The aim is to find, among 11 crystals that contain arsenic, one with a density of 4.75 g/cm³ to within 0.06 g/cm³. Each candidate was calculated in turn with PW91 in GPAW 26.7.0.

The table lists the known mean atomic mass of every candidate.

```
candidate          mean atomic mass (u)
Al2Ga2AsP3 (Fmm2)                    45
Al3InAs3P (Amm2)                     56
Ga3AlAs4 (P-43m)                     67
GaInAsP (P3m1)                       73
GaIn3AsP3 (Pmm2)                     73
HfTl2As2S6 (P-3)                     84
Al2In2As3P (Amm2)                    67
Ga2SbAs (Pmc2_1)                     84
GaInAsP (Pmm2)                       73
Ga4Sb2AsP (Pm)                       79
SnAs (rock salt)                     97
```

For crystals that contain arsenic, earlier results show that a higher mean atomic mass mostly goes with a higher density. The choice of candidate follows this.

1. Starting with Ga3AlAs4, we obtain 4.67 g/cm³.
2. Since the value falls short, we chose GaInAsP (P3m1), with a higher mean atomic mass of 73 u, and obtained 4.80 g/cm³.

This crystal matches the target of 4.75 g/cm³, and the search stops.